### Tuning the mean nearest-neighbour distance of HfTi2WSi4 (Pm) by biaxial strain in the (010) plane

Runs with PBE in VASP determine at which biaxial strain in the (010) plane the mean nearest-neighbour distance of HfTi2WSi4 (Pm) comes to 2.5083 Å, within 0.0006 Å. The available settings are limited to 0, +1, +2 and +3 %.

First run at +3 %: 2.5119 Å.
The value so far is too high. Since stretching a crystal usually moves its atoms apart, the next run uses +2 %, which gives 2.5083 Å.
This is within the tolerance. The search is complete after two runs.